# Search for an effective electron mass target among crystals that contain gallium

Among 10 crystals that contain gallium, a crystal is sought whose effective electron mass is 0.263 mₑ ± 0.010 mₑ. Candidates are calculated one by one with PBE in ABINIT 10.8.3. The table lists the minimum direct gap of each candidate as obtained in earlier calculations.

| candidate | structure | minimum direct gap (eV) |
|---|---|---|
| AlGaIn2O6 | P-6m2 | 1.923 |
| AlGa2InS6 | Cm | 1.112 |
| Sc2GaInO6 | R3 | 3.101 |
| Sr2GaSbO6 | Fm-3m | 0.771 |
| Sc3AlGa2N6 | P3m1 | 2.573 |
| ScZnGaO4 | R3m | 2.273 |
| AlGa3As2P2 | R3m | 0.953 |
| Ga4AsP3 | Cm | 1.138 |
| GaBP2 | P-4m2 | 0.758 |
| AlGaInN3 | P3m1 | 0.801 |

Among crystals that contain gallium, a larger minimum direct gap has in earlier results mostly gone with a larger effective electron mass. The choice of candidates follows this rule.

The first run, on AlGa3As2P2, yields 0.080 mₑ. The result falls short of the target. The next candidate has a larger minimum direct gap: Sc3AlGa2N6 (2.573 eV), giving 0.270 mₑ. This is the crystal sought. The search is complete after two runs.